The aim here is to find the pressure at which AlGaPN (R3m) has a density of 4.05 g/cm³, give or take 0.02 g/cm³, using calculations with PBEsol in the unnamed code. Only certain settings are open to the calculations here, namely 0, 2.5, 5 and 10 GPa.

Starting at 0 GPa, we obtain 3.90 g/cm³. Because pressure raises the density, a value that is too low points towards 5 GPa. Running that setting yields 4.06 g/cm³. That lies within the tolerance, and no further runs are needed.